### Search among crystals of space group Cm for a target minimum direct gap

The aim is to find, among 8 crystals of space group Cm, one with a minimum direct gap of 1.6 eV within 0.1 eV. Candidates are calculated one at a time with HSE06 in the unnamed code. The structures used were those relaxed previously with rVV10, a separate method. The mean atomic mass is already known for each candidate and is listed below.

```
candidate   mean atomic mass (u)
AlB2SbN2                   33.06
SnSeS                      76.58
HfTiGe2Te8                116.03
ZrSeS                      67.42
AlGa2BN4                   29.16
HfSeS                      96.51
Ge3Sn5O8                   58.71
GeSn3O4                    61.59
```

For crystals of space group Cm, previous results indicate that the minimum direct gap is mostly smaller where the mean atomic mass is higher. Candidates are chosen accordingly.

1. The first candidate is GeSn3O4, whose minimum direct gap comes out as 2.5 eV.
2. As the value is above the target, HfSeS is tried next, having a higher mean atomic mass (96.51 u). It yields 1.6 eV.

The crystal therefore meets the requirement, and the search stops after two runs.